We ask at which strain along [100] under uniaxial stress the density of Ta6AsCN4 (Pm) reaches 13.261 g/cm³, within 0.004 g/cm³, and answer this with MACE-MPA-0 calculations in MACE 0.3.16. Runs are available at 0, +1, +2 and +3 % and at no other settings.

Beginning at 0 %, we find 13.320 g/cm³. The value so far is too high. Since stretching a crystal usually lowers its density, the next run moved to +2 %, which gave 13.264 g/cm³. This is within the tolerance of the target value, so the search ends here after two runs.